This search looked for a crystal among 12 crystals of space group I-42d with a band gap of 3.669 eV, within 0.100 eV. The band gap was computed one candidate at a time, with PBE0 in VASP 6.6.1. Before these calculations, all structures had been relaxed with r2SCAN.

The following table lists the candidates with their mean atomic mass, which did not need to be calculated.

| candidate | mean atomic mass (u) |
|---|---|
| ZnSnSb2 | 106.90 |
| Cd2TeSe | 107.85 |
| AlAgTe2 | 97.51 |
| InAgSe2 | 95.16 |
| Mg2TeSe | 63.80 |
| ZnSnP2 | 61.51 |
| MgGeAs2 | 61.69 |
| Ga2SnTe | 96.44 |
| GaAgTe2 | 108.20 |
| NaInSe2 | 73.94 |
| InCuSe2 | 84.08 |
| Be2TeSe | 56.15 |

For crystals of space group I-42d, earlier results had shown that a higher mean atomic mass mostly went with a smaller band gap. The next candidate was chosen with this in mind. The search began with ZnSnP2. Its band gap came out as 2.443 eV. This was too low, so a crystal with a lower mean atomic mass was chosen next: Be2TeSe, whose mean atomic mass was 56.15 u. It gave 3.618 eV. This crystal was therefore the one sought, found after two runs.